Here's the question: at which biaxial strain in the (0001) plane does the maximum atomic spin moment of HfTaVSe6 (P3m1) reach 1.26 μB, to within 0.01 μB? We answer it with optB88-vdW calculations in SIESTA 5.4.2. One thing to keep in mind is that the structures were relaxed beforehand with a different method, PBE+D3(BJ). Our options for the calculation are -1.5, 0, +1.5 and +3 %. Any answer has to be one of these.

Our first run is at -1.5 %, and it returns 1.18 μB. Because the first run used an extreme setting and undershot, every remaining candidate lies on the same side. Next up is +1.5 %, and it comes out at 1.31 μB.

A straight line through the last two runs hits the target at about +0.3 %. The nearest available setting is 0 %, and there we get 1.26 μB. So we are within the tolerance of the target and can stop here.